Which pressure gives Ti3Bi4O12 (C2/m) a lattice parameter b of 5.35 Å, allowing 0.01 Å? The answer comes from calculations with PBE, run in VASP. Runs can only be done at 0, 4, 8 and 12 GPa. Nothing in between is available.

Starting at 8 GPa, the calculation returns 5.37 Å.

We know that pressure usually shortens the lattice parameters. With the value so far too high, the next setting to try is 12 GPa. It gives 5.34 Å. The target of 5.35 Å is met within the tolerance, and the search finishes after two runs.